Finding the biaxial strain in the (001) plane that gives Ba3HfTi2O9 (Pmm2) a wanted minimum direct gap

For Ba3HfTi2O9 (Pmm2), we look for the biaxial strain in the (001) plane that brings the minimum direct gap to 2.499 eV, within 0.008 eV. Each setting is calculated with PBE, using VASP 6.6.1. Only the following settings can be run: -0.8, 0, +0.8 and +1.6 %.

We start at −0.8 % and obtain 2.604 eV. First run: extreme setting, value too high. Only the settings on one side remain, so +0.8 % comes next. Result: 2.497 eV. Since this lies within the tolerance, the setting is accepted and the search ends.